## Crystals of space group P6/mmm: looking for a chosen bulk modulus

The aim is a crystal with a bulk modulus of 179 GPa, within 5 GPa, chosen from 11 crystals of space group P6/mmm. Candidates are calculated one by one with PET-OMat-S in UPET. For each candidate the mean nearest-neighbour distance is already available from earlier calculations. I list them here.

```
candidate  mean nearest-neighbour distance (Å)
TiCo6Si6                                2.3571
In2Ni3Au                                2.6223
NbB2                                    2.0179
ThZn2                                   2.8293
LaRh5                                   2.7206
NaAu2                                   2.8203
HfMn6Ga6                                2.5638
GdCo3Ni2                                2.5045
ScCo3P2                                 2.3540
ThV2H2                                  2.0447
ThRu3Si2                                2.5678
```

Among crystals of space group P6/mmm, a larger mean nearest-neighbour distance has mostly gone with a lower bulk modulus in earlier results, so I let that steer the search.

Starting with ThZn2, I get 72 GPa. The value falls short, so I look for a smaller mean nearest-neighbour distance and pick ScCo3P2, at 2.3540 Å. Its result is 180 GPa. This is close enough to the target of 179 GPa, so I stop here with this crystal after two runs.